At which biaxial strain in the (001) plane does the minimum direct gap of W2MoO9 (Cmmm) come to 2.521 eV, to within 0.010 eV? This is answered here by HSE06@PBE calculations using GPAW. Prior to these calculations, all structures were relaxed using PBEsol. Only the settings -2, -1, 0, +1 and +2 % can be used for runs.

A first calculation is made at 0 %, with the result 2.604 eV. The value is above the target, and the direction of change is not yet known, so +2 % is tried next. It gives 2.443 eV. From a straight line through the two latest points, the target is expected at about +1.0 %. A run at +1 %, the nearest possible setting, gives 2.527 eV. The target of 2.521 eV is thus reached within the tolerance, and the search ends here.